Which share of Pt replaced by Au gives Pt (fcc) a bulk modulus of 192 GPa? We accept any result within 5 GPa. To find out, we run PBE calculations in the unnamed plane-wave code. Keep in mind that only a few settings are available. They are 0, 37.5, 50, 75 and 100 %.

First we try 0 %. We obtain 249 GPa. The first run sat at one end of the range of settings, and its result came out too high. That leaves settings on one side only. The next run, at 37.5 %, gives 205 GPa.

Let us use a straight line through the last two results. It suggests about 49 %. The closest setting we can run is 50 %. The result there is 190 GPa. This value lies within the tolerance. The search ends after three runs.